Here I determine, with rev-vdW-DF2 calculations in VASP, the biaxial strain in the (0001) plane at which W2TeSe3 (P3m1) has a volume per atom of 22.8 Å³ within 0.1 Å³. I can give results for 0, +1, +2 and +3 % only, since these are the settings at which runs are possible.

My first run is at 0 % and yields 21.7 Å³.

The last result was too low. Since stretching a crystal usually gives it more volume, the target lies toward +1 %, and that run gave 22.1 Å³.

From a straight line through the last two points, the target should lie at about +2.7 %. The closest setting I can use is +3 %, and it gives 22.8 Å³.

This is within the tolerance, so I stopped after three runs.